## The biaxial strain in the (0001) plane at which MoTeSe (P-6m2) reaches a target volume per atom

At which biaxial strain in the (0001) plane does the volume per atom of MoTeSe (P-6m2) come to 23.608 Å³, within 0.060 Å³? We determine this with rev-vdW-DF2 in VASP. The available settings are 0, +1.2, +2.4 and +3.6 %, and no others.

We start at +3.6 % and obtain 24.043 Å³. The current result is too high. It is known that stretching a crystal usually gives it more volume. The search accordingly steps to +1.2 %, where the value becomes 23.211 Å³.

A straight line through the last two runs reaches the target at about +2.3 %. The nearest available setting is +2.4 %, and it gives 23.623 Å³. This lies within the tolerance of the target, so the search ends.